Which of 13 crystals that contain aluminium has a Fermi velocity of 4.89 ×10⁵ m/s, within 0.20 ×10⁵ m/s? We calculate the Fermi velocity one candidate at a time with PBE in GPAW. Earlier calculations supply the volume per atom for all candidates. We list them in the table below.

| candidate | structure | volume per atom (Å³) |
|---|---|---|
| InAlSb2 | Cm | 25.8 |
| VAl2 | I4/mmm | 14.9 |
| TiNbAl2 | Pmmm | 16.5 |
| Al2CoAg | Heusler | 14.0 |
| AlCu | WC type | 13.8 |
| Mn2AlW | Heusler | 12.8 |
| Sc2AlGa | Cmmm | 19.2 |
| TiAlW | P-6m2 | 16.0 |
| TaAl | R-3m | 17.4 |
| LuAl3 | Cu3Au type | 18.4 |
| AlCo2Cu | P-6m2 | 12.0 |
| AlSb | rock salt | 23.8 |
| Cr2Al | I4/mmm | 12.6 |

Earlier results for crystals that contain aluminium show that those with a larger volume per atom mostly have a higher Fermi velocity. We use this to guide the choice.

A first calculation for VAl2 yields 2.76 ×10⁵ m/s. The value lies below the target, so the next candidate has a larger volume per atom: LuAl3 at 18.4 Å³, giving 7.02 ×10⁵ m/s. A straight line through the last two results places the target at a volume per atom of about 16.6 Å³. Among the remaining candidates, TiNbAl2 comes nearest, with 16.5 Å³, and gives 3.83 ×10⁵ m/s. A linear estimate from the last two results suggests a volume per atom of roughly 17.1 Å³. The closest remaining candidate is TaAl (17.4 Å³), which yields 4.72 ×10⁵ m/s. This meets the target 4.89 ×10⁵ m/s, so this crystal is the one we look for. The search ends after four runs.